**Selecting a crystal with a set refractive index from crystals of space group P1**

The search covers 10 crystals of space group P1 and looks for a refractive index of 1.8 within 0.1. Each candidate is calculated in turn with r2SCAN in the unnamed plane-wave code.

The table lists the band gap for each candidate, taken from earlier calculations.

| candidate | band gap (eV) |
|---|---|
| Si3GeN4O2 | 4.9 |
| Zn3Be3Te4Se2 | 2.4 |
| Si2GeSnO8 | 3.9 |
| ScGaSiGeO7 | 4.6 |
| GaAg2BSeS3 | 1.9 |
| ZnBeTeSe | 2.2 |
| AlAgSiTe3Se | 1.7 |
| GeSn3Se2S6 | 2.2 |
| ZrSi3Ge2O12 | 5.1 |
| Cd2SiGeAsP3 | 1.4 |

Among crystals of space group P1, earlier results show that a larger band gap mostly goes with a lower refractive index. This guides the choice of candidates.

1. The search starts with Zn3Be3Te4Se2, whose refractive index comes out as 2.6.
2. This is too high, so the next candidate has a larger band gap: ScGaSiGeO7, with 4.6 eV. It gives 1.9.

This crystal is the one sought, and the search ends.